Screening crystals of space group F-43m by effective electron mass

Target: an effective electron mass of 0.554 mₑ, within 0.010 mₑ. The candidates are 9 crystals of space group F-43m. Their effective electron mass is calculated one by one with GLLB-SC in GPAW. Before these calculations, the structures had been relaxed with PBEsol.

Earlier calculations give the minimum direct gap of each candidate. The table lists them.

```
candidate   minimum direct gap (eV)
HfSi4GeN8                      4.87
CsKAgBiBr6                     3.35
HfSi5N8                        5.90
Si5SnN8                        5.83
Si5PbN8                        3.65
SiGe5N8                        3.77
BaNaZrBiO6                     3.38
Si5GeN8                        5.77
HfSiO4                         9.56
```

Earlier results cover crystals of space group F-43m. In them, a larger effective electron mass usually accompanies a larger minimum direct gap. That trend guides which candidate comes next.

The opening candidate is HfSi4GeN8, with a result of 0.295 mₑ. The result is below the target. So a crystal with a larger minimum direct gap comes next: HfSiO4, at 9.56 eV. It yields 0.686 mₑ. That is too high. The next candidate has a smaller minimum direct gap. It is HfSi5N8, with a minimum direct gap of 5.90 eV. It gives 0.532 mₑ. No crystal was found. By the guiding rule, the minimum direct gap should lie between 5.90 eV and 9.56 eV. None of the remaining candidates has a minimum direct gap in that window. The nearest value was 0.532 mₑ, for HfSi5N8. The target was 0.554 mₑ.